Search for ZrTiSi4 (Amm2): at what strain along [010] under uniaxial stress is the transverse strain equal to 0.280 %, within 0.030 %? Each run is a PBE calculation in VASP. Runs are available only at -1, -0.5, +0.5 and +1 %.

Starting at -0.5 % gives 0.143 %.

The value is too low, and a crystal that is stretched in one direction usually shrinks across it. So -1 % comes next. It gives 0.288 %.

This is within the tolerance. The search ends.